## Finding a crystal with a chosen Young's modulus among crystals of space group P4/mmm that contain tellurium

Among 10 crystals of space group P4/mmm that contain tellurium, one with a Young's modulus of 24.56 GPa is wanted, to within 2.00 GPa. The Young's modulus is obtained for each candidate in turn with PBEsol, using SIESTA 5.4.2.

Values of the volume per atom for all candidates, obtained in earlier calculations, are collected in the table below.

\begin{tabular}{lr}
\hline
candidate & volume per atom (Å³) \\
\hline
Li2InPTe & 21.61 \\
MgSnTe2 & 29.10 \\
NaLi2TlTe3 & 31.66 \\
Cd2TeS & 23.75 \\
InCuTe2 & 24.94 \\
Na2LiTlTe3 & 32.95 \\
Pb2TeS & 30.38 \\
Mg2TeS & 22.32 \\
Sn2TeS & 28.23 \\
AgInTe2 & 26.31 \\
\hline
\end{tabular}

Previous work on crystals of space group P4/mmm that contain tellurium shows that a larger volume per atom usually goes with a lower Young's modulus. Within crystals of space group P4/mmm that contain tellurium, this serves as a guide when choosing which candidate to calculate. For Na2LiTlTe3, the first candidate, the Young's modulus comes out at 19.37 GPa. The value is too low. A crystal with a smaller volume per atom is taken next, NaLi2TlTe3 (31.66 Å³), and gives 23.65 GPa. The crystal sought has therefore been found, after two runs.